The pressure is varied until the density of ZnHgTeS (R3m) comes to 6.745 g/cm³, within 0.040 g/cm³. The runs use PBE in VASP 6.6.1. A run can be set up at 0, 2, 4, 6 and 8 GPa, but not at any other setting.

A first run at 0 GPa gives 6.279 g/cm³. The current result is too low, and pressure raises the density. The search therefore continues with 2 GPa, which gives 6.532 g/cm³. A straight line through the last two points crosses the target at about 3.7 GPa. Of the available settings, 4 GPa is nearest. It gives 6.752 g/cm³. This is within the tolerance, and the search ends after three runs.